For MgZnSn4O10 (Amm2), the question was which biaxial strain in the (001) plane would bring the strain normal to the plane to 0.8 %, within 0.1 %. Runs with PET-OMat-S in UPET were made to settle it. Runs could be carried out only at -2, -1, +1 and +2 %, so the search was restricted to these settings.

The first run, at -2 %, gave 1.5 %. At this stage the value was too high. It is known that a crystal that is stretched in a plane usually gets thinner across it. The search therefore continued with -1 %, and the result was 0.8 %. The result was close enough to 0.8 %, within the tolerance, and the search stopped here.